### Searching crystals of three elements for a wanted minimum optical phonon frequency

Which of 14 crystals of three elements has a minimum optical phonon frequency of 23 cm⁻¹, within 5 cm⁻¹? We calculate the minimum optical phonon frequency with PET-OMAD-S in UPET 0.3.1, one candidate at a time. The following table collects the bulk modulus of the candidates, as earlier calculations give it.

| candidate | structure | bulk modulus (GPa) |
|---|---|---|
| Sc5AlN6 | R32 | 166.71 |
| Si2PbN4 | Cc | 190.65 |
| ScNi2Sn | Heusler | 133.49 |
| TiAlAu | half-Heusler | 133.60 |
| Pd4SiGe | P-6 | 175.90 |
| InCuAg2 | Pmn2_1 | 102.30 |
| BaLiBi | P6_3/mmc | 26.95 |
| FeSeS | Pmn2_1 | 144.97 |
| SrWSe4 | I4_1/a | 32.46 |
| LiHgP | half-Heusler | 59.96 |
| Cd5SeS4 | Cm | 58.72 |
| BeCd2Se3 | I-4m2 | 57.82 |
| ScInN2 | R3m | 136.43 |
| LiScTe4 | P2_1/c | 32.85 |

Earlier results for crystals of three elements show that those with a higher bulk modulus mostly have a higher minimum optical phonon frequency, and this guides the choice of the next candidate. We begin with Cd5SeS4 and obtain 38 cm⁻¹. A lower bulk modulus should bring the value down, so we try LiScTe4 (32.85 GPa) and find 23 cm⁻¹. The crystal thus fulfils the condition, and the search ends after two runs.